# Looking for a crystal with a chosen mean nearest-neighbour distance among crystals of space group P-4m2

Among 9 crystals of space group P-4m2, I searched for the one whose mean nearest-neighbour distance is 2.749 Å, with a tolerance of 0.010 Å. I calculated the mean nearest-neighbour distance for each candidate in turn using RPBE in GPAW.

Since the mean atomic mass was already available for all candidates, I collected it in this table.

```
candidate  mean atomic mass (u)
SiC3                       16.0
SiGeSn2                    84.5
SiGe2Sn                    73.0
Si3Ge                      39.2
GaAlP2                     39.7
MnHgS2                     79.9
HgPbS2                    118.0
GaAlSb2                    85.1
Ge2SnPb                   117.8
```

My choice was guided by a trend in earlier results for crystals of space group P-4m2: those with a higher mean atomic mass mostly also have a larger mean nearest-neighbour distance.

1. The first candidate I calculated was GaAlP2, and its mean nearest-neighbour distance came out as 2.407 Å.
2. To bring the result up, I went to SiGe2Sn, which has a higher mean atomic mass (73.0 u). Its result was 2.540 Å.
3. Since the result was below the target, I moved to a higher mean atomic mass and tried GaAlSb2 (85.1 u), which gave 2.717 Å.
4. This was too low, so I chose a crystal with a higher mean atomic mass next: Ge2SnPb, whose mean atomic mass is 117.8 u. It gave 2.751 Å.

So this is the crystal I was searching for, and I stopped at this point.